### Pressure at which PbSe (rock salt) attains the wanted longitudinal speed of sound

The pressure at which the longitudinal speed of sound of PbSe (rock salt) reaches 3.53 km/s within 0.02 km/s is sought. It is determined by PBE calculations with Quantum ESPRESSO 7.5. The settings available for runs are limited to 0, 2, 4, 6 and 8 GPa.

The calculation at 0 GPa yields 3.25 km/s. With the end of the range already tried and found too low, the remaining settings all lay on one side. Of these, 4 GPa was chosen next. It gave 3.53 km/s. Since the target is reached within the tolerance, the search is complete.